Choice of a crystal among crystals that contain arsenic by effective hole mass

An effective hole mass of 0.297 mₑ, within 0.008 mₑ, is the target for a search among 11 crystals that contain arsenic. The calculations use mBJ in VASP 6.6.1, one candidate after another. Relaxation of the crystal structures was done first, with PBE. From earlier calculations, the candidates have the following values of band gap:

\begin{tabular}{lr}
\hline
candidate & band gap (eV) \\
\hline
Ga6SbAs4P (R3) & 1.1 \\
Al4AsP3 (Amm2) & 2.1 \\
Al2Ga4As3P3 (Cm) & 1.8 \\
Al2Ga3As3P2 (Imm2) & 2.2 \\
Al2Ga3Sb2As3 (Imm2) & 1.1 \\
AgHgAsS3 (Cc) & 1.8 \\
Al2Ga2AsP3 (Pm) & 2.2 \\
AlGa2AsP2 (P3m1) & 2.2 \\
Ga4SbAs2P (Pm) & 0.5 \\
Ga5Sb2As2P (Cm) & 0.8 \\
Al4Ga3InAs2P6 (Cm) & 2.0 \\
\hline
\end{tabular}

Earlier results for crystals that contain arsenic show that those with a larger band gap mostly have a larger effective hole mass. This guides the choice among the candidates.

Starting with Ga6SbAs4P, the result is 0.203 mₑ.

Since the value lies below the target, Al2Ga4As3P3 is chosen next for its larger band gap of 1.8 eV. It yields 0.298 mₑ.

The result lies within the tolerance, so this crystal is the one sought. The search took two runs.